The target is a minimum direct gap of 1.052 eV, within 0.100 eV. The candidates are 9 crystals of space group Cm. Each run uses PBEsol in VASP on one candidate. The following table gives the mean nearest-neighbour distance of each candidate. The values come from earlier calculations.

| candidate | mean nearest-neighbour distance (Å) |
|---|---|
| HfTiN2O | 2.024 |
| GaBiO3 | 1.962 |
| AlGa3SbAs3 | 2.471 |
| Rb2BrClO6 | 1.873 |
| Na2HgSnSe3S | 2.612 |
| Al4BiSb3 | 2.678 |
| Zn3HgSe4 | 2.468 |
| Al3In2Sb2P3 | 2.470 |
| ZrTiSnPb3O9 | 2.067 |

Among crystals of space group Cm, a larger mean nearest-neighbour distance mostly goes with a smaller minimum direct gap. The search uses this to pick candidates. The first run is for AlGa3SbAs3. It gives 0.332 eV. The value is below the target. The next candidate should have a smaller mean nearest-neighbour distance. Zn3HgSe4 has 2.468 Å, and it gives 0.450 eV. This is below the target. The next crystal is ZrTiSnPb3O9, whose mean nearest-neighbour distance of 2.067 Å is smaller. It gives 2.831 eV. This search found no crystal that meets the target of 1.052 eV. After three runs, the expected mean nearest-neighbour distance lies between 2.067 Å and 2.468 Å. None of the candidates not yet tried has a value there. The closest result came from Zn3HgSe4, at 0.450 eV.